The task was to find, by calculation with LDA in GPAW, the share of Se replaced by S at which Ga2TeSe (single layer) has a band gap of 1.178 eV within 0.020 eV. The relaxation of the structures was done separately, with r2SCAN, before these calculations. Keep in mind that we can run it at 0, 33.3, 66.7 and 100 %, and at no other setting.

At 0 %, the first calculation gave 1.275 eV. The first run was at one end of the available settings, and its result came out too high. That leaves only the settings on one side, so the next run used 66.7 %, which gives 1.067 eV. A straight line through the last two runs reaches the target at about 31 %. The nearest setting available is 33.3 %, which gave 1.172 eV. This result is close enough to 1.178 eV, so no further runs are needed. The search took three runs in total.